Target: a mean nearest-neighbour distance of 2.755 Å, within 0.020 Å. Candidates: 9 crystals that contain tungsten. Method: r2SCAN in VASP 6.6.1, one calculation per candidate.

For every candidate, the mean atomic mass is known in advance, as the table shows.

```
candidate,structure,mean atomic mass (u)
ZrHf2TiWN5,Imm2,74.99
WAs2,I4/mcm,111.23
TaWSi4,Cmmm,79.52
TaW6,Fmmm,183.43
MgWO4,P2/c,45.36
WMoN2,Amm2,76.95
W5S8,C2/m,90.44
W2Si3Ge,P2/m,87.43
WSnTe4,Imma,135.49
```

Among crystals that contain tungsten, a higher mean atomic mass has mostly gone with a larger mean nearest-neighbour distance in earlier results. That is used here to pick candidates. The search opens with WAs2, and the result is 2.557 Å. Below target. Next is WSnTe4, chosen for its higher mean atomic mass (135.49 u), and it gives 2.769 Å. This is the crystal we were looking for, found after two runs.